## Finding the pressure that gives La2HfPbO6 (R-3) a chosen density

The question was at which pressure the density of La2HfPbO6 (R-3) reached 7.86 g/cm³, within 0.03 g/cm³. We answered it with r2SCAN calculations in the unnamed code. Runs were possible only at 0, 1.5, 3 and 6 GPa.

The search began at 0 GPa, which gave 7.79 g/cm³. We had a value that was too low. The physics was clear: pressure raises the density. So 1.5 GPa came next. Its result was 7.92 g/cm³. 0 GPa and 1.5 GPa were neighbouring settings. The target of 7.86 g/cm³ lay between their results. Neither result was within the tolerance. The closer one was 1.5 GPa, at 7.92 g/cm³. A straight line between the two results reached the target at about 0.8 GPa.